Target: a density of 5.97 g/cm³, within 0.03 g/cm³, for MnSi (P2_13). Setting varied: pressure. Method: r2SCAN in the unnamed plane-wave code. The accessible settings are limited to 0, 0.9, 2.1, 4.5, 9, 15 and 22.5 GPa.

The first run, at 0 GPa, gives 5.83 g/cm³.

So far the result is too low. Because pressure raises the density, the search moves to 4.5 GPa. The result there is 5.96 g/cm³. This matches the target within the tolerance. The search ends here, after two runs.